### Biaxial strain in the (001) plane needed to reach a target band gap for Zr3HfO8 (Amm2)

Using VASP with vdW-DF-cx, we look for the biaxial strain in the (001) plane at which the band gap of Zr3HfO8 (Amm2) comes to 4.129 eV, to within 0.010 eV. Relaxation of the structures had been done with PBE ahead of these runs. Runs are possible only at -3, -2, -1 and 0 %.

With -2 % as the starting point, the value is 4.296 eV. One point cannot show which way lowers the value, so a second run is made at 0 %: 4.124 eV. The target of 4.129 eV is met within the tolerance, and the search is complete after two runs.